At which pressure does the mean nearest-neighbour distance of LaSc2AlO6 (R3) reach 1.997 Å, within 0.002 Å? This is determined by calculations with MACE-MPA-0 in MACE 0.3.16. No settings other than 0, 3, 6, 9 and 12 GPa were considered in the calculations.

First, a run at 6 GPa is performed, giving 2.007 Å.

The next run used 9 GPa, which gave 1.997 Å. This setting was chosen on the side indicated by physics, since pressure usually brings the atoms closer together and the preceding value was too high. The target 1.997 Å is thereby reached within the tolerance, and no further runs were made.